### Dependence of the mean nearest-neighbour distance of MgPdSb (half-Heusler) on share of Pd replaced by Ag

For MgPdSb (half-Heusler), the share of Pd replaced by Ag that gives a mean nearest-neighbour distance of 2.7239 Å within 0.0020 Å is determined with PBEsol, using VASP. Runs are restricted to 0, 25, 50, 75 and 100 %.

A value of 2.8022 Å results from the initial run at 100 %.

75 % was chosen next and gave 2.7351 Å. It was selected because the first run, made at an extreme setting, gave a value that was too high, which leaves only the settings on one side.

The direction of the last step was correct, though not sufficient. At 50 %, further along, 2.7290 Å is obtained.

From a straight line through the two most recent results, the target is expected near 29 %. At 25 %, the closest available setting, 2.7242 Å is obtained.

This is within the tolerance, and the search ends after four runs.